**Selection of a crystal by density from crystals that contain gallium**

Which of 14 crystals that contain gallium had a density of 3.763 g/cm³, to within 0.200 g/cm³, was determined by calculating one candidate at a time with PET-OMAD-S in UPET 0.3.1. The known values of mean atomic mass for the candidates were:

```
candidate,structure,mean atomic mass (u)
AlGa2SbP2,P3m1,58.4
Ga2InAs2P,I-4m2,72.5
YGa2InN4,Cm,49.9
AlGaAsP,R3m,50.7
GaCuRu,I4mm,78.1
MgGaP2C2,Pmm2,30.0
Al3Ga,C2/m,37.7
TaGaC2,P6_3mc,68.7
SrAl2Ga2,Imm2,56.2
CaGaAgSb2,P3m1,92.2
GaP,WC type,50.3
GaInO2,R3m,54.1
GaInSbP,R3m,84.3
Al2Ga2AsN3,Pm,38.8
```

For crystals that contain gallium, earlier results showed that the density was mostly higher where the mean atomic mass was higher. The search made use of this. The search started with GaInO2, for which the result was 5.381 g/cm³. Since the value was above the target, the search moved to a lower mean atomic mass with Al2Ga2AsN3, at 38.8 u, which gave 4.825 g/cm³. The result exceeded the target, and MgGaP2C2, whose mean atomic mass was 30.0 u, was chosen for its lower mean atomic mass. It gave 2.951 g/cm³. From the last two results, a straight line gave a mean atomic mass of roughly 33.8 u for the target. Al3Ga, with 37.7 u, was nearest among those left and gave 3.824 g/cm³. This crystal met the tolerance, and the search stopped after four runs.